## FeCoMo4B4 (P4/m): the share of Mo replaced by Cr required for a specified lattice parameter c

The aim was to find the share of Mo replaced by Cr at which the lattice parameter c of FeCoMo4B4 (P4/m) reached 3.01 Å within 0.01 Å. This was determined from SevenNet-l3i5 calculations in SevenNet 0.13.0. The grid of settings comprised 0, 25, 50, 75 and 100 % only.

Starting at 0 %, we obtained 3.20 Å. The starting run was made at the end of the available range, and its value was too high. Only settings on one side were left, and 25 % was tried next. It gave 3.18 Å. The value had moved towards the target without reaching it, so the search continued in the same direction at 50 %, giving 3.14 Å. Since the previous step was in the correct direction but too small, a run at 100 %, further along, was carried out. It yielded 3.02 Å. The value was within the tolerance, and the search was complete after four runs.